The search covers 12 crystals that contain oxygen and seeks a shear modulus of 70.29 GPa, within 2.00 GPa. The shear modulus of each candidate is calculated separately with MACE-MPA-0 in MACE.

The following table reports the volume per atom of each candidate from earlier calculations.

```
candidate     structure  volume per atom (Å³)
Ca3PbO4            C2/m                15.261
SrHfO2              R3m                17.946
GaCuO2         P6_3/mmc                11.476
Na12I2BrClO4     I4/mmm                20.881
ScTaPb2O6          Amm2                14.295
Zr2GeSnO8          Cmm2                12.222
Ti5V3O16             P1                11.012
HfNbPb2O6         Fm-3m                14.120
Ba4BiPO            I4mm                35.576
Sc3NO3             R-3m                12.586
Zn7CdO8            Amm2                12.908
Sr2Li2Mg2O5       P-3m1                12.108
```

For crystals that contain oxygen, earlier results indicate that the volume per atom and the shear modulus mostly move in opposite directions: a larger volume per atom tends to accompany a smaller value of shear modulus. The choice of candidates follows this.

For Sr2Li2Mg2O5, the first candidate, the calculation gives 54.59 GPa. Too low a value calls for a smaller volume per atom, so Ti5V3O16 (11.012 Å³) follows. It gives 69.25 GPa. This crystal matches the target 70.29 GPa, so the search stops here after two runs.